**Screening crystals that contain zinc for a target band gap**

This search goes through 11 crystals that contain zinc, one at a time, until one shows a band gap of 3.22 eV within 0.06 eV. Method: LMBJ in VASP 6.6.1. These calculations use structures previously relaxed with r2SCAN.

For guidance, the known mean atomic mass of all candidates:

```
candidate    structure  mean atomic mass (u)
Zn2AlAgS2O2       Fmm2                 45.22
ZnBeTe2         Pmc2_1                 82.40
ZnCd3Se4          P3m1                 89.81
Zn3CdO4           R-3m                 46.57
ZnBeS2          Pmc2_1                 34.63
MgZn3O4           R-3m                 35.56
Zn2AlAgS4        I-42m                 49.23
CaZn3O4           R-3m                 37.53
Zn2AlAgS3O          Cm                 47.22
Zn2AlAgSO3          Cm                 43.21
ZnCd3S4           P3m1                 66.36
```

Earlier results for crystals that contain zinc show that those with a higher mean atomic mass mostly have a smaller band gap. This guides the choice.

ZnBeTe2 is calculated first and gives 2.41 eV.

Since the value is too low, ZnCd3S4 is tried next for its lower mean atomic mass of 66.36 u. It gives 2.81 eV.

A straight line through the last two results puts the target at a mean atomic mass of about 49.92 u. Of those left, Zn2AlAgS4 comes nearest (49.23 u) and gives 3.21 eV.

The search ends here, with this crystal as the answer.